Goal: a density of 4.22 g/cm³ for AlGaIn2S6 (P-6m2), within 0.01 g/cm³, by adjusting the pressure. Calculations: PET-OMAD-S, UPET 0.3.1. The only settings available for runs are 0, 1, 2 and 4 GPa.

The first run, at 0 GPa, gives 4.16 g/cm³. The result so far is too low. Since pressure raises the density, I moved to 1 GPa, which gives 4.22 g/cm³. This meets the target of 4.22 g/cm³ within the tolerance, and I stopped after two runs.